**Finding the strain along [100] under uniaxial stress that gives GaTlTeSe (Fmmm) the wanted uniaxial stress**

For GaTlTeSe (Fmmm), we look for the strain along [100] under uniaxial stress at which the uniaxial stress comes to 0.6 GPa, allowing 0.1 GPa either way. We use PET-OMat-S in UPET 0.3.1 for each calculation. One practical point before we go on: calculations can be done only at -2, -1, +1 and +2 %.

The first run, at -1 %, gives -0.6 GPa. The current result is too low. We can use what we know, namely that more stretching needs more tensile stress, to pick +1 % as the next setting. It gives 0.6 GPa. Good, that lies within the tolerance of the target value. The search ends here.